Here is how I found the strain along [0001] under uniaxial stress at which AlGa2N3 (P3m1) has a minimum direct gap of 4.224 eV, to within 0.010 eV. All runs were done with PBE0@PBE in GPAW 26.7.0. The crystal structures themselves had been relaxed beforehand with PBEsol. I should add that I can only run the calculations at 0, +0.8, +1.6 and +2.4 % and at nothing in between.

My starting point was +1.6 %, and the result there was 4.147 eV. Since the result was too low and one point alone gives no direction, I added a run at 0 %, which came out at 4.294 eV. On a straight line through the previous two points the target falls at about +0.76 %. Taking the nearest setting, +0.8 %, gave 4.223 eV. Since this lies within the tolerance, the search was complete after three runs.